# Finding a target work function among films that contain sulfur

Which of 13 films that contain sulfur has a work function of 4.927 eV, within 0.100 eV? We calculate the work function with PBEsol in GPAW 26.7.0, one candidate at a time. Earlier calculations give the mean nearest-neighbour distance of each candidate:

```
candidate        crystal structure                   film  mean nearest-neighbour distance (Å)
MnTeS(100)                  Pca2_1                  5.9 Å                                 2.35
HfTiS4(010)                   Cmmm                  4.2 Å                                 2.42
ReMoTe2S2(110)                Imm2                  5.0 Å                                 2.45
Fe3Te4S2(010)                    –  9 Å, S at the surface                                 2.35
NbS2(001)                   rutile                  8.2 Å                                 2.36
ScS(110)                 rock salt                  3.6 Å                                 2.44
Cu2SnS3(010)                    Cc                 11.4 Å                                 2.28
CuAgAs2S2(100)              Pmn2_1                  7.6 Å                                 2.28
CuSbS2(100)                 Pmn2_1                  5.8 Å                                 2.37
Y2ScS3(001)                      –  8 Å, Y at the surface                                 2.56
Hf2S(10-10)               P6_3/mmc                 11.6 Å                                 2.56
Ba2Ag2CS(11-20)              P-6m2                  6.4 Å                                 2.56
PtS(101)                  P4_2/mmc                  6.0 Å                                 2.26
```

The choice follows a trend seen in earlier results for films that contain sulfur. Those with a larger mean nearest-neighbour distance mostly have a smaller work function.

We begin the search with PtS(101) and obtain 5.525 eV.

We need a lower value, so we choose MnTeS(100), with a larger mean nearest-neighbour distance of 2.35 Å. Its result is 4.548 eV.

The value is too low. Next comes Cu2SnS3(010), whose mean nearest-neighbour distance of 2.28 Å is smaller, and it gives 5.001 eV.

So this is the crystal we want. The search takes three runs in total.